We look for an elastic constant C12 of 118 GPa, within 3 GPa, among 11 crystals with the Heusler structure. The candidates are calculated one after the other with PET-OMAD-S, run in UPET. Earlier calculations give the mean nearest-neighbour distance of each candidate. The table below lists these values.

\begin{tabular}{lr}
\hline
candidate & mean nearest-neighbour distance (Å) \\
\hline
LiCo2Ge & 2.39 \\
TiNi2Sn & 2.61 \\
ScInAu2 & 2.89 \\
ScGaCu2 & 2.64 \\
LiHfPd2 & 2.73 \\
HfAlCu2 & 2.66 \\
ScInCu2 & 2.74 \\
ScInAg2 & 2.89 \\
Ga2IrRu & 2.60 \\
MgInAg2 & 2.88 \\
Li2AgBi & 2.86 \\
\hline
\end{tabular}

Earlier results for crystals with the Heusler structure show that those with a larger mean nearest-neighbour distance mostly have a lower elastic constant C12. We use this to guide the choice.

1. We start the search with Li2AgBi and obtain 43 GPa.
2. The result falls short of the target. So we look for a smaller mean nearest-neighbour distance and take Ga2IrRu, with 2.60 Å. Its result is 158 GPa.
3. Drawing a straight line through the last two results, we expect the target near a mean nearest-neighbour distance of 2.69 Å. The closest remaining candidate is HfAlCu2 at 2.66 Å, and it gives 116 GPa.

That is close enough to 118 GPa, and the search ends with this crystal.